**Share of Cu replaced by Pd required for a target density of states near the Fermi level in CuRh (WC type)**

At which share of Cu replaced by Pd does CuRh (WC type) have a density of states near the Fermi level of 1.96 states/eV per atom, within 0.04 states/eV per atom? This is determined with revPBE calculations in GPAW. All structures had been relaxed with PBE before these calculations. The available settings are limited to 0, 33.3, 66.7 and 100 %. No other values can be run.

The search begins at 66.7 %, with a result of 1.66 states/eV per atom. The value is below target. To find the direction, the next run is at 100 %: 1.97 states/eV per atom. That meets the target within the tolerance. The search stops here after two runs.